Looking through crystals of three elements for a given formation energy

Here 8 crystals of three elements are checked one at a time for a formation energy of -1.501 eV/atom, to within 0.050 eV/atom, using PBE in CP2K 2026.2.

Earlier calculations give the volume per atom for each candidate:

| candidate | structure | volume per atom (Å³) |
|---|---|---|
| TiSO | half-Heusler | 13.914 |
| HfSnS4 | R-3m | 22.376 |
| FeAsO4 | Cmcm | 12.286 |
| Hf2In3Au3 | Amm2 | 20.474 |
| Zr4Hf3Pb | Pmm2 | 23.450 |
| Ti2NbN3 | P-3m1 | 10.057 |
| GeSnSe4 | Cmmm | 26.969 |
| RbAgSe | I4/mmm | 42.671 |

The choice is guided by earlier results for crystals of three elements. There, crystals with a larger volume per atom mostly had a higher formation energy.

First up is HfSnS4, with a formation energy of -0.679 eV/atom. That is too high, so next is a crystal with a smaller volume per atom. This is Ti2NbN3, at 10.057 Å³, and it gives -1.536 eV/atom. That fits the target of -1.501 eV/atom. The crystal is found after two runs.